Among 14 crystals of the CsCl type, we look for a density of 6.9 g/cm³ with a tolerance of 0.3 g/cm³. The density of each candidate is calculated with PBE in the unnamed code, one at a time.

Below, the candidates are listed together with their mean atomic mass, which is known beforehand.

```
candidate	mean atomic mass (u)
NbTe	110.25
BaS	84.70
GaCo	64.33
CoO	37.47
NaIr	107.61
BaOs	163.78
CsH	66.96
CsBe	70.96
GaSb	95.74
LiO	11.47
BiS	120.52
PbSe	143.09
IrO	104.11
ScW	114.40
```

Among crystals of the CsCl type, a higher mean atomic mass mostly goes with a higher density, as earlier results show. We use this to choose among the candidates. We start with IrO, which gives 15.6 g/cm³. The value exceeds the target, so a crystal with a lower mean atomic mass comes next. For LiO, with 11.47 u, the result is 2.5 g/cm³. From the last two results, a straight line points to a mean atomic mass near 42.59 u. CoO is nearest among those left, with 37.47 u, and gives 7.0 g/cm³. This crystal meets the target of 6.9 g/cm³ within the tolerance. The search ends here, after three runs.